**On the pressure required for a prescribed lattice parameter b of TaNb2AsO10 (Pm)**

At which pressure does the lattice parameter b of TaNb2AsO10 (Pm) attain 3.661 Å, within a tolerance of 0.005 Å? This question is addressed by r2SCAN calculations in VASP 6.6.1. In the present work, only the settings 0, 4, 8, 12 and 16 GPa were accessible to calculation.

At 12 GPa, the first result is 3.685 Å. The current value is too high. As pressure usually shortens the lattice parameters, the appropriate next setting is 16 GPa, for which the calculation returned 3.662 Å. With this result inside the tolerance, the search is complete after two runs in total.